We want the share of Ti replaced by Zr at which TiOs (CsCl type) has a longitudinal speed of sound of 5.142 km/s, to within 0.020 km/s. To find it we run PET-OMAD-S in UPET 0.3.1 at several settings. Runs are possible only at 0, 33.3, 66.7 and 100 %.

The first run, at 100 %, gives 4.921 km/s. Because the first run already used an extreme setting and its value was too low, the search can only move in one direction. We tried 33.3 % next, which gives 5.138 km/s. That meets the target of 5.142 km/s within the tolerance, so no further runs are needed.